Finding the thickness of a film with (110) faces that gives MoSiGe (I4mm) a chosen density of states near the Fermi level

The goal is to find the thickness of a film with (110) faces that gives MoSiGe (I4mm) a density of states near the Fermi level of 0.69 states/eV per atom, within 0.01 states/eV per atom. Calculations with optB88-vdW in CP2K are used for this. The crystal structures had been relaxed with PBEsol before these calculations. Runs are possible only at the following settings: 4.6, 6.9, 9.2 and 11.5 Å.

The first run, at 4.6 Å, gives 0.71 states/eV per atom. A value above the target at the end of the range leaves only one direction open. The run with 6.9 Å comes next and gives 0.69 states/eV per atom. This result is within the tolerance of the target. The search ends here.